### ZrTi2N3 (Immm): finding the biaxial strain in the (010) plane that gives a chosen mean nearest-neighbour distance

Which biaxial strain in the (010) plane brings the mean nearest-neighbour distance of ZrTi2N3 (Immm) to 2.145 Å, within 0.001 Å? Calculations with PBE, carried out in Quantum ESPRESSO 7.5, settle this. The settings open to calculation are -0.5, 0, +0.5 and +1 %.

A first calculation at -0.5 % gives 2.136 Å.

The current value is too low. Since stretching a crystal usually moves its atoms apart, the setting should move accordingly. The next run uses +0.5 %. Its value is 2.144 Å. This meets the target of 2.145 Å within the tolerance. The search stops after two runs.